At what strain along [001] under uniaxial stress does the uniaxial stress of BaCaTi2O6 (P4/mmm) come to 5.1 GPa (within 0.6 GPa)? To find out, we ran PBEsol calculations in Quantum ESPRESSO. Only a fixed set of settings is available for runs, namely -2, -1, +1 and +2 %.

At -2 %, the first calculation gives -6.2 GPa. The value so far is too low. Since more stretching needs more tensile stress, the next setting to try is +1 %, and it gives 2.8 GPa. A linear estimate based on the last two runs lands at about +1.8 %. The run at the nearest setting, +2 %, gives 5.2 GPa. This is close enough to the target of 5.1 GPa, which ends the search after three runs.